# Crystals that contain sulfur and their Debye temperatures: finding the one we needed

The question was which of 9 crystals that contain sulfur had a Debye temperature of 398 K, within 9 K. We calculated the Debye temperature one candidate at a time, with PBEsol in VASP 6.6.1. The table below gave the volume per atom for every candidate, taken from earlier calculations.

| candidate | structure | volume per atom (Å³) |
|---|---|---|
| Ga2TeS2 | I4_1md | 25.120 |
| Mg3Cd3Se5S | P3m1 | 26.590 |
| Zn2HgTe2S | P3m1 | 27.085 |
| Hg4SeS3 | P-43m | 26.367 |
| Zn3HgSe2S2 | P3m1 | 22.314 |
| BaMg3S4 | Pm-3m | 22.200 |
| TaS4 | P4/mcc | 18.192 |
| Mg2SeS | P-4m2 | 24.275 |
| Zr3HfSi4S4 | I4mm | 16.481 |

Among crystals that contain sulfur, earlier results showed a larger volume per atom mostly going with a lower Debye temperature, and that guided which candidate we picked.

The search began with Mg2SeS, at 284 K. That was too low, so the next crystal had a smaller volume per atom. It was Zn3HgSe2S2, with 22.314 Å³, and it gave 250 K. Against the rule, Zn3HgSe2S2 ended up further from the target, a reminder that volume per atom was not everything. We carried on. With the result below the target, we chose TaS4, which had a smaller volume per atom at 18.192 Å³, and got 394 K. That matched 398 K, which made this the crystal we had been after.